Among 9 sheets that contain fluorine, one is sought whose effective electron mass equals 0.14 mₑ, to within 0.02 mₑ. Candidates are calculated one after another with PBEsol, using GPAW 26.7.0. Previous calculations have established the band gap of each candidate, and these values are summarized in the table.

```
candidate  band gap (eV)
PH6CF                4.2
SrBiSe2F             0.7
SrBiS2F              0.7
PbBrF                2.9
SrBiO2F              1.4
SrBiTe2F             0.8
SiPH6F               4.9
TlF                  3.5
Mg2Br3F              2.3
```

The choice of candidates rests on earlier findings for sheets that contain fluorine, according to which their band gaps and effective electron masses mostly increase together.

The search begins with PH6CF, for which the calculation gives 0.88 mₑ.

Since the value exceeds the target, the search turns to a crystal with a smaller band gap, namely SrBiS2F (0.7 eV). The result is 0.10 mₑ.

A linear estimate from the last two results puts the target near a band gap of 0.9 eV. Of the candidates still available, SrBiTe2F, at 0.8 eV, is closest, and its calculation yields 0.13 mₑ.

The value lies within the tolerance of the target, and the crystal sought has been identified after three runs.